Calculations with PBEsol in VASP 6.6.1 are used to find at which biaxial strain in the (001) plane the band gap of BaSrZr2O6 (Amm2) comes to 2.85 eV, within 0.03 eV. Runs could be performed at 0, +1.5, +3 and +4.5 % and at no other settings.

The first run, at +1.5 %, gives 3.05 eV. The value exceeds the target, and with only one run the direction is unknown. A second run at 0 % gives 3.21 eV. On a straight line through the two latest results, the target falls at about +3.4 %, and the run at +3 %, the nearest available setting, gives 2.86 eV. That result is within the tolerance, and no further runs were needed.